This search looks for the share of In replaced by Ga that gives In2SbAs (P-4m2) a density of 5.51 g/cm³, within 0.01 g/cm³. All runs use r2SCAN in the unnamed code. Only a fixed set of settings is available for runs, namely 0, 25, 50, 75 and 100 %.

The first result, at 100 %, is 5.42 g/cm³. With the first run at one end of the range and its value too low, the remaining choices all lie on one side. Running 75 % gives 5.49 g/cm³.

The step helped but did not get us there, so we push on to 25 %, which gives 5.56 g/cm³. From a straight line through the last two points, the target should be at roughly 61 %. At 50 %, the nearest setting, we get 5.52 g/cm³. That lands within the tolerance, so we are done after four runs.